### Finding the biaxial strain in the (010) plane that gives Sn5Se7S3 (Cm) the wanted density

For Sn5Se7S3 (Cm), I'm looking for the biaxial strain in the (010) plane that gives a density of 5.32 g/cm³ ± 0.01 g/cm³, using PET-OMat-S+D3(BJ) in UPET. The runs are limited to the following settings: 0, +0.8, +1.6 and +2.4 %.

The first calculation, at +0.8 %, gives 5.46 g/cm³. Stretching a crystal usually lowers its density. Given that the value is too high, +1.6 % is the sensible next setting, and it gives 5.39 g/cm³. A linear estimate gives about +2.40 %. The closest available setting is +2.4 %, with 5.32 g/cm³. Good enough. The search ends here, after three runs in total.